We search 9 crystals of space group Cm for a volume per atom of 43.5 Å³, within 0.8 Å³, calculating one candidate after another with PBE as implemented in the unnamed code.

Below we list the mean atomic mass, which is already available for all candidates.

<table>
<tr><th>candidate</th><th>mean atomic mass (u)</th></tr>
<tr><td>Zn3CdHgPbSe6</td><td>99.2</td></tr>
<tr><td>La2SiGeO7</td><td>44.6</td></tr>
<tr><td>TiV3O8</td><td>27.4</td></tr>
<tr><td>Al2InSb3</td><td>89.0</td></tr>
<tr><td>Al2AsP</td><td>40.0</td></tr>
<tr><td>Cs2SnI3BrCl2</td><td>101.8</td></tr>
<tr><td>Al2Ga3InN6</td><td>38.5</td></tr>
<tr><td>Zn2Al3InO8</td><td>32.5</td></tr>
<tr><td>AlGa3Sb2P2</td><td>67.7</td></tr>
</table>

Looking at earlier results for crystals of space group Cm, a higher mean atomic mass usually comes with a larger volume per atom. The search makes use of this. The search opens with Al2Ga3InN6, and its volume per atom is 12.0 Å³. Since the result is below the target, the next candidate should have a higher mean atomic mass. We pick Cs2SnI3BrCl2 (101.8 u), which gives 43.3 Å³. It therefore matches the target of 43.5 Å³, and the search is complete.